We search 11 crystals with the wurtzite structure for a crystal with an effective electron mass of 0.04 mₑ, accepting deviations up to 0.01 mₑ. Each candidate is calculated separately with PBE in the unnamed code.

Values of the band gap from earlier calculations are available for all candidates and are listed below.

| candidate | band gap (eV) |
|---|---|
| AlP | 2.0 |
| ZnTe | 1.1 |
| MgTe | 2.4 |
| CdTe | 0.6 |
| InP | 0.5 |
| GaN | 1.7 |
| BN | 5.2 |
| MgO | 3.4 |
| CdSe | 0.5 |
| CuCl | 0.6 |
| CdS | 1.1 |

The choice of candidate follows a trend seen in earlier results for crystals with the wurtzite structure: where the band gap is larger, the effective electron mass is mostly larger as well. The search starts with MgTe, whose effective electron mass is calculated to be 0.17 mₑ. The result is above the target, so we continue with ZnTe, a candidate with a smaller band gap (1.1 eV), and obtain 0.08 mₑ. To bring the value down toward the target, a crystal with a smaller band gap is chosen next: CdTe, at 0.6 eV, which gives 0.06 mₑ. Because the last result is too high, we move to InP, whose band gap of 0.5 eV is smaller. The calculation yields 0.04 mₑ. The crystal therefore matches the target within the tolerance and is the one the search was looking for.